For GaIn2Se4 (single layer), I searched for the biaxial strain in its plane that gives a film height of 9.90 Å within 0.02 Å, using calculations with PBEsol in VASP 6.6.1. Runs were possible only at -1.5, 0, +1.5 and +3 %, so I had to choose from these values.

At 0 %, where I began, the value came out as 10.17 Å. With the value too high and only one point so far, I needed a second run to see the trend. At -1.5 % I got 10.34 Å.

A linear estimate from the last two runs put the target at about +2.4 %. I could not use that value exactly, so I ran +3 % instead and obtained 9.89 Å. The result is within the tolerance, which ended the search after three runs.

The table below lists all of my runs in the order I made them.

\begin{tabular}{lr}
\hline
strain (\%) & height (Å) \\
\hline
0 & 10.17 \\
-1.5 & 10.34 \\
3 & 9.89 \\
\hline
\end{tabular}